## Crystals that contain gallium screened by band gap

Task: among 8 crystals that contain gallium, find one with a band gap of 0.9 eV (tolerance 0.2 eV). Method: B3LYP, in VASP 6.6.1, one candidate per run. The geometries used here come from a relaxation with PBEsol. Each candidate, with its mean atomic mass, which is already known:

| candidate | structure | mean atomic mass (u) |
|---|---|---|
| Ga3SbAs2 | I-4m2 | 80.1 |
| GaIn3As4 | P-43m | 89.2 |
| ScGaO3 | P6_3/mmc | 32.5 |
| GaAs | wurtzite | 72.3 |
| AlGaO3 | R3c | 28.9 |
| GaInO3 | Cm | 46.5 |
| AlGaIn4As6 | Cm | 83.8 |
| AlGaO3 | R3m | 28.9 |

Trend for crystals that contain gallium from earlier results: higher mean atomic mass, mostly smaller band gap. The candidates are chosen accordingly.

For ScGaO3, the first candidate, the band gap is 5.0 eV.

Too high. Next candidate, higher in mean atomic mass: AlGaIn4As6 (83.8 u), with 1.2 eV.

Linear estimate from the last two results: mean atomic mass about 87.8 u. Closest remaining candidate: GaIn3As4, at 89.2 u. Result: 0.9 eV.

This meets the target of 0.9 eV, so the search ends with this crystal.